**Pressure and the volume per atom of TlBiS2 (R-3m)**

This entry tracks a search over pressure for TlBiS2 (R-3m). The target is a volume per atom of 24.94 Å³ within 0.05 Å³, and each run uses PET-OMAD-S in UPET 0.3.1. Only 0, 0.5, 1, 1.5 and 2 GPa are available as settings for the runs.

At 0 GPa, the first calculation returns 26.05 Å³. Result too high at this point. It is known that pressure lowers the volume per atom. Following that, 1 GPa was tried and gave 25.48 Å³. Fitting a straight line to the last pair of runs points to about 1.95 GPa. At 2 GPa, the nearest setting on offer, the result is 24.97 Å³. This meets the tolerance. Search finished.